Which of 13 crystals of four elements has a band gap of 2.571 eV, within 0.100 eV? The band gap is calculated with PBE in VASP 6.6.1, one candidate at a time.

Each candidate's mean atomic mass is known beforehand and shown in the table below.

```
candidate          mean atomic mass (u)
K4IrRuO6 (C2)                      45.5
Li3PSeS3 (Ama2)                    28.4
Mg2Al3GaO8 (C2/m)                  23.4
ZrHf2Ti2N5 (R-3m)                  61.4
Ti2CrMo5N8 (P3m1)                  46.2
Y2ScAlO6 (Fm-3m)                   34.6
Zr2HfSnO8 (P-4m2)                  50.6
InAu2BiSb2 (R3m)                  160.2
ZnCd6Te6Se (Cm)                   113.2
MnCoBiSb3 (Pm)                    114.7
SrCaTi2O6 (Pmm2)                   31.9
NaBiSeS (R3m)                      85.8
Ta2NbMoP4 (Pm)                     84.3
```

Guiding the choice here is a trend from earlier results for crystals of four elements, in which a higher mean atomic mass mostly comes with a smaller band gap.

Starting with MnCoBiSb3, the band gap comes out as 0.000 eV. Since the result is too low, Y2ScAlO6 is chosen for its lower mean atomic mass (34.6 u). It gives 2.585 eV. Here the result falls within the tolerance, identifying this crystal as the one looked for.